Share of As replaced by P needed to reach a target estimated Vickers hardness in Ga7Sb3As4 (R3)

For Ga7Sb3As4 (R3), the question is which share of As replaced by P gives an estimated Vickers hardness of 6.0 GPa, within 0.1 GPa. Calculations with PBE, run in the unnamed plane-wave code, are used to answer it. The runs were limited to 0, 25, 50, 75 and 100 %, and any answer has to be chosen from among these settings.

We begin at 0 %, where the calculation gives 5.0 GPa. Run one used an extreme setting and fell short of the target. With only one direction left to try, 50 % came next and gave 5.6 GPa. The last two results, joined by a straight line, reach the target at about 83 %. Taking the nearest available setting, 75 %, gives 5.8 GPa. Drawing a straight line through the last two points gives about 100 % for the target. The nearest setting we can use is 100 %. It gives 6.0 GPa. Since this lies within the tolerance, the search is finished.